### Finding the biaxial strain in the (001) plane that gives TiVO4 (I-4m2) a target volume per atom

We want the volume per atom of TiVO4 (I-4m2) to come to 11.18 Å³, give or take 0.01 Å³, and we look for the biaxial strain in the (001) plane that does this. Each run is an r2SCAN calculation in VASP 6.6.1. Only -1.5, -0.75, 0, +0.75 and +1.5 % can be chosen as settings for a run.

The first run, at 0 %, gives 11.09 Å³. The value so far is too low. Since stretching a crystal usually gives it more volume, the next run uses +0.75 %, which gives 11.13 Å³.

From the last two runs, a straight line suggests +1.69 %. We take the nearest available setting, +1.5 %, and obtain 11.18 Å³. With this, we are within the tolerance of the target, and no further runs are needed.